For InN (zinc blende), the thickness of a film with (110) faces is varied until the ionisation energy equals 5.481 eV within 0.020 eV. Each run uses PBE in CP2K. The available settings are restricted to 3.6, 7.1, 10.7 and 14.3 Å.

The search starts at 14.3 Å, which gives 5.188 eV. The first run used the outermost setting and gave a value that is too low. Only settings on one side remain, so the next run uses 10.7 Å. It gives 5.216 eV. The value approached the target but did not reach it. The next setting, 7.1 Å, lies further on and gives 5.280 eV. The last step moved the value in the right direction but not far enough. The next run goes further, to 3.6 Å, and gives 5.489 eV. The value is within the tolerance. The search ends.